Tuning the volume per atom of Ba2TeO (P3m1) by varying the pressure

At which pressure does the volume per atom of Ba2TeO (P3m1) come to 38.8 Å³, within 0.3 Å³? This is found out here by a series of calculations with SevenNet-0, carried out in SevenNet. The choice of settings is limited, since a run can be set up only at 0, 1.5, 3 and 4.5 GPa.

A value of 41.5 Å³ is found in the first run, which is made at 0 GPa. A value that is too high has been obtained. As pressure lowers the volume per atom, the next run is made at 3 GPa. This run yields 36.6 Å³. The next setting is found with a straight line through the last two runs, which meets the target at about 1.7 GPa. At 1.5 GPa, the nearest setting available, a value of 39.0 Å³ is obtained. The required accuracy has been reached, and the search is finished with three runs.